Calculations with PET-OMat-S in UPET are used to search 9 crystals that contain niobium for one with an elastic constant C11 of 434 GPa, within 10 GPa. Only one candidate is calculated at a time. The volume per atom of each candidate is known from earlier calculations and is listed in the table below.

```
candidate	structure	volume per atom (Å³)
NbSi3Ge3C	R3m	18.7
Na3NbS4	I-43m	23.4
ZrHfNb4	F-43m	20.2
NbIn2Ni9	P4/mmm	12.8
ZrTiNbN3	I4mm	11.1
Nb4C5	I4/m	12.3
NbAl3Ni2	P4/mmm	13.6
TiNbCo6	P4/mmm	11.8
TaNbCo6	P4/mmm	12.1
```

For crystals that contain niobium, earlier results indicate that the elastic constant C11 is mostly lower where the volume per atom is larger. This trend is used in choosing the next candidate. For NbAl3Ni2, taken first, the elastic constant C11 comes out as 259 GPa. This is too low, so a crystal with a smaller volume per atom is taken next: TiNbCo6, whose volume per atom is 11.8 Å³. It gives 277 GPa. A value below the target calls for a crystal with a smaller volume per atom. The choice falls on ZrTiNbN3 (11.1 Å³), which yields 439 GPa. Since the target of 434 GPa is met within the tolerance, this crystal is taken as the answer.